This report tracks a search for the biaxial strain in the (111) plane that brings the strain normal to the plane of TiPtGe (half-Heusler) to -0.692 % within 0.080 %, using PBE in CP2K 2026.2. At present, runs can be done only at -1, -0.5, +0.5 and +1 %.

We start at +0.5 % and obtain -0.378 %. It is known that a crystal that is stretched in a plane usually gets thinner across it. With the value too high, the next setting is +1 %, and it gives -0.745 %. That lies within tolerance of the target of -0.692 %. The search ends after two runs. An interpolation between the runs gives about +0.928 % for exactly -0.692 %.